For ZrIn2PbO6 (R32), the pressure giving a volume per atom of 13.28 Å³, within 0.02 Å³, was sought. The runs used r2SCAN in VASP 6.6.1. Runs were available for 0, 1.5, 3 and 4.5 GPa, and only for these.

At 0 GPa, the starting point, the result was 13.58 Å³. 3 GPa was run next and gave 13.29 Å³. It lay on the side indicated by physics, since pressure lowers the volume per atom and the value so far had been too high. With this the target of 13.28 Å³ was met within the tolerance, and the search stopped.